The pressure needed for a set mean nearest-neighbour distance of InPd2Ge (C222)

Runs with r2SCAN in VASP 6.6.1 are to find the pressure at which the mean nearest-neighbour distance of InPd2Ge (C222) is 2.5993 Å, within 0.0020 Å. The settings are limited to 0, 2.5, 5, 7.5 and 10 GPa.

Run 1, at 0 GPa, gives 2.6166 Å. So far the value is too high. It is known that pressure usually brings the atoms closer together, so the next run uses 5 GPa and gives 2.5983 Å. The target of 2.5993 Å is met within tolerance, so the search stops here.